### Search among crystals that contain germanium for a target density of states near the Fermi level

Task: find which of 10 crystals that contain germanium has a density of states near the Fermi level of 0.07 states/eV per atom, within 0.01 states/eV per atom. The density of states near the Fermi level is calculated for one candidate at a time with PBE+D3 in CP2K. Structures used here come from an earlier relaxation with PBEsol.

The table below gives the mean atomic mass of every candidate, known in advance.

| candidate | mean atomic mass (u) |
|---|---|
| GePb2C (Pmn2_1) | 124.8 |
| Si2GeC (Pmn2_1) | 35.2 |
| Ge7C (Cm) | 65.1 |
| Si5Ge2C3 (Cm) | 32.2 |
| GeSn2C (Pmn2_1) | 80.5 |
| SiGe2Sn (R3m) | 73.0 |
| Si3GeSnC3 (P3m1) | 39.0 |
| MgGeAsP (R3m) | 50.7 |
| Si3Ge5C2 (R3m) | 47.1 |
| SiGe2Sn (Fmm2) | 73.0 |

In earlier results for crystals that contain germanium, mean atomic masses and densities of states near the Fermi level mostly moved in opposite directions: a higher mean atomic mass, a lower density of states near the Fermi level. This trend guides the selection here.

The first candidate is Si3GeSnC3. Its density of states near the Fermi level comes out as 0.15 states/eV per atom. The result is too high. Ge7C, with a higher mean atomic mass (65.1 u), follows and gives 0.07 states/eV per atom. That matches the target of 0.07 states/eV per atom, so this crystal is the one sought. The search is complete after two runs.